Which of these 10 crystals that contain phosphorus has a minimum optical phonon frequency of 159.2 cm⁻¹, to within 4.0 cm⁻¹? We work through them one at a time with PBE in VASP. From earlier calculations we already know the volume per atom of every candidate. Here they are:

```
candidate   structure  volume per atom (Å³)
Al4GaP5           I-4                  20.9
TaNbP2           Imm2                  16.0
Al2In3As4P        R3m                  26.4
Al5As4P           R3m                  23.0
ZnSnAsP          Pmm2                  24.7
Al3BP2N2           Pm                  13.3
GaBSbP           Pmm2                  19.4
Ga7As2P5          R3m                  21.6
AlGaSbP          Pmm2                  25.2
AlSbP2          P-4m2                  25.3
```

To pick candidates we lean on earlier results for crystals that contain phosphorus: those with a larger volume per atom mostly have a lower minimum optical phonon frequency.

1. Our first calculation is for AlSbP2: 71.6 cm⁻¹.
2. The result is below the target. We move to a smaller volume per atom and pick TaNbP2 (16.0 Å³), which gives 157.1 cm⁻¹.

The result lies within the tolerance, so this crystal is the one we wanted.